# Tuning the mean nearest-neighbour distance of BaZrO3 (cubic perovskite) by strain along [111] under uniaxial stress

The task in this entry is to find the strain along [111] under uniaxial stress at which the mean nearest-neighbour distance of BaZrO3 (cubic perovskite) comes to 2.2773 Å, with a tolerance of 0.0003 Å. I use PET-MAD-S 1.6 in UPET. For this question I am restricted to runs at -2.4, -1.2, 0, +1.2 and +2.4 %.

Beginning with +1.2 %, I get 2.2767 Å.
So far the result is too low. It is known that stretching a crystal usually moves its atoms apart. This points me to +2.4 %, and that run gives 2.2783 Å.
The target of 2.2773 Å lies between the results for +1.2 % and +2.4 %, which are neighbouring settings, but neither result is within the tolerance. The closest is +1.2 %, with 2.2767 Å. A straight line between the two results reaches the target at about +1.6 %.